Using r2SCAN in VASP, we determine at which share of Sc replaced by Al the band gap of YSc5N6 (C2/m) comes to 0.385 eV, within 0.090 eV. Keep in mind that runs exist only for 0, 20, 60, 80 and 100 %, so the answer must be one of these settings.

Run one is made at 100 %. It gives 2.425 eV. The search began at one boundary of the settings, where the value proved too high. Moving to the only side left, it tries 80 % and finds 1.817 eV. The last two results, joined by a straight line, reach the target at about 33 %. Taking the nearest available setting, 20 %, gives 0.611 eV. A linear estimate from the last two results puts the target near 9 %. We run the closest available setting, 0 %, and obtain 0.380 eV. This is within the tolerance, so the search ends here.